Out of 12 crystals that contain phosphorus, the goal is one with a volume per atom of 17.738 Å³, within 0.400 Å³. Candidates are calculated one after another with revPBE+D3(BJ) in GPAW.

The mean atomic mass is already known for every candidate, as listed below.

```
candidate,mean atomic mass (u)
Ga4P3N (P-4m2),48.23
GaP (wurtzite),50.35
BP (wurtzite),20.89
K4CdP2 (R-3m),47.25
AlP (wurtzite),28.98
Al2GaP3 (P3m1),36.10
Ga2PN (P3m1),46.11
InP (wurtzite),72.90
AlInSbP (Pmm2),73.63
In2AsP (P-4m2),83.88
ZnSnAsP (Pmm2),72.50
Ga2AsP (Pmn2_1),61.34
```

What helps in picking candidates is that, for crystals that contain phosphorus, earlier results mostly pair a higher mean atomic mass with a larger volume per atom.

The first candidate is AlInSbP, and its volume per atom comes out at 26.461 Å³. Too high. A lower mean atomic mass should help, so Ga2PN is next, with a mean atomic mass of 46.11 u, and it gives 15.898 Å³. A linear estimate from the last two results suggests a mean atomic mass of about 50.90 u. Among those left, GaP is closest with 50.35 u. Its result is 20.372 Å³. A straight line through the last two results puts the target at a mean atomic mass of about 47.85 u. Of the remaining candidates, Ga4P3N comes nearest (48.23 u), and it gives 17.952 Å³. So this crystal is the one, found after four runs.